### Sifting through crystals that contain chlorine for a given volume per atom

Which of 10 crystals that contain chlorine has a volume per atom of 31.08 Å³, within 0.70 Å³? Calculations with PBE in SIESTA, one candidate at a time, can find out. Each candidate comes with a known mean atomic mass, shown in the following table.

<table>
<tr><th>candidate</th><th>mean atomic mass (u)</th></tr>
<tr><td>Cs2AlInCl6 (Fm-3m)</td><td>62</td></tr>
<tr><td>K2InAuCl6 (Fm-3m)</td><td>60</td></tr>
<tr><td>CsK3Cl4 (Pm-3m)</td><td>49</td></tr>
<tr><td>Ca2ZnCl2O2 (I4/mmm)</td><td>35</td></tr>
<tr><td>Cs2AlInBr4Cl2 (I4/mmm)</td><td>80</td></tr>
<tr><td>Cs2NaLaCl6 (Fm-3m)</td><td>64</td></tr>
<tr><td>CsKCl2 (P4/mmm)</td><td>61</td></tr>
<tr><td>K2BrClO6 (Cm)</td><td>29</td></tr>
<tr><td>K2SnCl6 (Fm-3m)</td><td>46</td></tr>
<tr><td>Cs2CdPbCl6 (P4/mmm)</td><td>80</td></tr>
</table>

Guided by earlier results for crystals that contain chlorine, the search relies on the finding that those with a higher mean atomic mass mostly show a larger volume per atom. The first candidate is Ca2ZnCl2O2, and its volume per atom comes out as 16.95 Å³. To bring the value up, a crystal with a higher mean atomic mass is chosen: Cs2AlInCl6, at 62 u. It gives 31.23 Å³. This is the crystal the search was looking for, found after two runs.